## Picking one of the crystals of space group Cm that contain sulfur by its band gap

The task was to find a crystal with a band gap of 0.73 eV, within 0.10 eV, among 16 crystals of space group Cm that contain sulfur. Calculations used LDA in Quantum ESPRESSO 7.5, one crystal after another. The crystal structures had been relaxed with r2SCAN before these calculations.

The mean atomic mass was already known for every candidate. It is listed below.

```
candidate      mean atomic mass (u)
Ge3Sb2Te3Se2S                    94
Cd2TeS                           96
Tl3AsSeS2                       119
Hg2SeS                          128
Cd2SeS                           84
Ge3Sb2Te3SeS2                    90
Zn4CdSeS4                        58
Zn3Hg5Se4S4                     103
Hf2Si2SO7                        46
Si2Sn2SO7                        36
Mg5Zn3Se4S4                      48
Pb7Te3Se3S                      150
Tl3AsSe2S                       125
GaCd2AgSeS3                      72
Zn3Cd2SeS4                       63
Zr2Si2SO7                        32
```

Among crystals of space group Cm that contain sulfur, a higher mean atomic mass had mostly gone with a smaller band gap in earlier results. We used this to choose.

First came Mg5Zn3Se4S4. Its band gap was 1.70 eV. This was too high. We picked Cd2SeS, with a higher mean atomic mass of 84 u. The result was 0.51 eV. The linear estimate gave a mean atomic mass of about 77 u. GaCd2AgSeS3, at 72 u, was the nearest candidate left. Its result was 0.59 eV. The result was below the target. We chose Zn3Cd2SeS4, whose mean atomic mass was lower at 63 u. It gave 1.08 eV. The search ended without a match. The results so far and the search rule put the wanted mean atomic mass between 63 u and 72 u. No untried candidate lay in that range. The closest result was that of GaCd2AgSeS3, at 0.59 eV.